### Searching crystals that contain niobium for a given mean nearest-neighbour distance

Among 9 crystals that contain niobium, we look for one with a mean nearest-neighbour distance within 0.02 Å of 2.16 Å. Calculations with vdW-DF-cx in SIESTA 5.4.2 are run for one candidate at a time. Each candidate's mean atomic mass is already available, as the table shows.

| candidate | mean atomic mass (u) |
|---|---|
| NbReMo2S8 (P-6m2) | 61 |
| TiNbSi2 (Cmmm) | 49 |
| NbN (NiAs type) | 53 |
| TaNbC2 (P4/mmm) | 74 |
| NbSi3Ge2C2 (P3m1) | 43 |
| TaNb3TeS7 (Cm) | 68 |
| NbMoTe2Se2 (P-6m2) | 100 |
| NbV (Cmmm) | 72 |
| Ta5NbPtIr (Pmm2) | 173 |

Earlier results for crystals that contain niobium show that those with a higher mean atomic mass mostly have a larger mean nearest-neighbour distance. This guides the choice.

Our first choice is TaNbC2, and its mean nearest-neighbour distance is 2.23 Å. To bring the value down, we pick a crystal whose mean atomic mass is lower: NbReMo2S8, at 61 u. The result is 2.42 Å. The result for NbReMo2S8 moved away from the target, against the rule of thumb, so the mean atomic mass is not all that counts. The search continues. To bring the value down, we pick a crystal whose mean atomic mass is lower: NbSi3Ge2C2, at 43 u. The result is 2.16 Å. This is the crystal we were looking for, so the search ends here.